**Searching over the biaxial strain in the (001) plane for a wanted mean nearest-neighbour distance of YAlO3 (Imma)**

Here we search for the biaxial strain in the (001) plane that gives YAlO3 (Imma) a mean nearest-neighbour distance of 1.9697 Å, to within 0.0010 Å. The calculations are done with PBEsol, using Quantum ESPRESSO 7.5. To answer this, we work with a short list of settings: -2, -1, 0, +1 and +2 %. No other settings can be used for the runs.

The search starts at +1 %, where the result is 1.9625 Å. The value so far is too low. We know that stretching a crystal usually moves its atoms apart, so the next setting should lie on the side this points to. We try +2 %, which gives 1.9690 Å. This is close enough to the target of 1.9697 Å, so the search ends after two runs.